## SiGe5N8 (I-4) and the biaxial strain in the (001) plane needed for a target strain normal to the plane

To find where the strain normal to the plane of SiGe5N8 (I-4) comes to 1.724 %, within 0.300 %, we vary the biaxial strain in the (001) plane and calculate each setting with PBE in VASP. Only the settings -3, -1.5, +1.5 and +3 % are available for calculation.

Starting at -3 %, we get 3.333 %. The value so far is too high. Since a crystal that is stretched in a plane usually gets thinner across it, the next run moves to +1.5 %, which gives -1.601 %. A straight line through the last two runs reaches the target at about -1.5 %. The nearest available setting is -1.5 %, and it gives 1.611 %. That meets the target of 1.724 % within the tolerance, so no further runs are needed.